The question considered here is which thickness of a film with (100) faces brings the density of states near the Fermi level of NbReSi4 (C2/m) to 0.49 states/eV per atom, to within 0.03 states/eV per atom. It is answered by calculations in VASP 6.6.1 with PBE. Runs were possible at 4, 7.9, 11.9 and 15.9 Å only, and the discussion below is confined to these settings.

As a starting point, the calculation at 4 Å gives 1.06 states/eV per atom.

With the initial run placed at the end of the range and its result lying above the target, every remaining candidate setting lies on a single side. Of these, 11.9 Å is taken next, and it gives 0.48 states/eV per atom. The deviation from the target is within the tolerance. The search is accordingly complete after two runs.